# Screening crystals with the rock-salt structure for a given transverse speed of sound

This brief looks among 13 crystals with the rock-salt structure for one with a transverse speed of sound of 3.60 km/s, with a tolerance of 0.08 km/s. Runs use r2SCAN in GPAW, one candidate at a time. Known volumes per atom from earlier calculations, one per candidate:

```
candidate  volume per atom (Å³)
InP                      20.738
GeSn                     23.500
GeS                      19.492
SnTe                     32.190
AlN                       8.273
YSb                      29.860
TaB                      12.070
BaSe                     36.910
TaSi                     16.938
SnS                      24.393
SnSe                     27.176
YP                       22.899
CsI                      59.200
```

Within crystals with the rock-salt structure, earlier results link a larger volume per atom to a lower transverse speed of sound in most cases. I let this steer the search.

I start with InP, which gives 2.67 km/s. Too low. I pick TaB, with a smaller volume per atom of 12.070 Å³, and get 3.55 km/s. This crystal meets the target, which ends the search after two runs.